**Search for a target shear modulus among crystals of space group C2**

The aim is to find which of 11 crystals of space group C2 has a shear modulus of 26.70 GPa, within 1.00 GPa. The shear modulus is calculated for one candidate at a time with MACE-MPA-0+D3(BJ) in MACE.

Earlier calculations provide the mean nearest-neighbour distance for all candidates, as listed below.

```
candidate     mean nearest-neighbour distance (Å)
SiGe3C2O4                                  1.7975
Na2BiSbO4                                  2.1510
La4SeSO12                                  1.9360
Al5Ga2As7                                  2.4529
ZrHf2Ti2S10                                2.4591
LaScSi2O7                                  1.7408
AlGa5Sb4As2                                2.5293
Hg3TeS2                                    2.4912
ZnCdP2O7                                   1.6494
Li3Al2GaS6                                 2.3238
Li4Cd2SiGeO8                               1.8312
```

The choice was guided by earlier results for crystals of space group C2, in which a larger mean nearest-neighbour distance mostly comes with a lower shear modulus.

SiGe3C2O4 is calculated first. Its shear modulus is 43.43 GPa. The value is above the target, and Na2BiSbO4, with a larger mean nearest-neighbour distance of 2.1510 Å, is tried next. It gives 27.39 GPa. With this result the search is complete: this crystal is the one required.